Among 13 crystals that contain palladium, we want one with a minimum direct gap of 3.29 eV, give or take 0.09 eV. The calculations use HSE06 in VASP 6.6.1 and treat one candidate per run. We did not relax the structures with the same method: that step was done with PBEsol. To guide the choice, here is the mean atomic mass of every candidate, known before the search.

```
candidate	structure	mean atomic mass (u)
PdPtSe4	P2_1/c	102.9
Rb2PdCl4	P4/mmm	59.9
HfPdSi	half-Heusler	104.3
Cs4NiPdBi4	C2/m	153.3
K2PdCl4	P4/mmm	46.6
PdSnS	Pca2_1	85.7
Rb2Pd3Se4	Fddd	89.6
Cs2PdCl4	P4/mmm	73.4
Cs2PdC2	P-3m1	79.3
Rb2PdC2	P-3m1	60.3
Mg2Pd3O8	P6_3mc	38.1
PdS	P4_2/mmc	69.2
HfPdSn	half-Heusler	134.5
```

For crystals that contain palladium, earlier results suggest that the minimum direct gap is mostly smaller when the mean atomic mass is higher. The choice of candidates follows this trend.

For the first candidate, Rb2Pd3Se4, the calculation gives 2.02 eV.

That is too low, so the next candidate has a lower mean atomic mass: K2PdCl4, with 46.6 u. It gives 3.21 eV.

That is close enough: K2PdCl4 gives 3.21 eV. The search took two runs.